The 12 crystals of two elements considered here are calculated one at a time with PET-MAD-S 1.6 in UPET, until one gives a volume per atom of 37.3 Å³ within 0.8 Å³. The following table gives the known mean atomic mass of every candidate.

| candidate | structure | mean atomic mass (u) |
|---|---|---|
| TiO | NiAs type | 32 |
| LiCl | rock salt | 21 |
| Si3Ge2 | C2/m | 46 |
| WMo3 | P2/m | 118 |
| SiO2 | I4_1/amd | 20 |
| LaBi | rock salt | 174 |
| CaIn2 | P6_3/mmc | 90 |
| Sn4As3 | R-3m | 100 |
| HgS | wurtzite | 116 |
| ZrGe | Cmcm | 82 |
| Mo5Ge3 | I4/mcm | 87 |
| GeSn | Pmna | 96 |

Earlier results for crystals of two elements show that those with a higher mean atomic mass mostly have a larger volume per atom. This guides the choice of candidate. Starting with TiO, one obtains 9.5 Å³. With the result below the target, LaBi follows, having a mean atomic mass of 174 u, which is higher. Its result is 36.8 Å³. The result falls within the tolerance of the target, so this is the crystal being sought.